Which share of S replaced by Se gives LaS (rock salt) a Poisson's ratio of 0.299, to within 0.001? Runs with PBEsol in VASP settle the question. Only the settings 0, 25, 50, 75 and 100 % are available for runs.

You start at 25 % and obtain 0.292. That is too low, and one run does not show which way to go, so the second run uses 50 %. It gives 0.296. Drawing a straight line through the last two results puts the target near 69 %. The run at 75 %, the nearest setting, gives 0.299. This lies within the tolerance, so the search stops.